The lattice parameter a of Al12CuRu (Amm2) as a function of pressure

At which pressure does the lattice parameter a of Al12CuRu (Amm2) reach 8.77 Å, within 0.02 Å? We answer this with PBEsol calculations in the unnamed code. Only the settings 0, 2.5, 5 and 10 GPa are available for runs.

We start at 0 GPa and obtain 8.82 Å. So far the result is too high. We know that pressure usually shortens the lattice parameters. This points to 5 GPa as the next setting, which gives 8.66 Å. Fitting a straight line to the last two results puts the target near 1.6 GPa. The run at 2.5 GPa, the nearest setting, gives 8.74 Å. Both neighbouring settings, 0 GPa and 2.5 GPa, miss the tolerance, although the target of 8.77 Å lies between their results. The search therefore reports 2.5 GPa as the closest, with 8.74 Å. Interpolating linearly between the two results gives an estimate of about 1.6 GPa.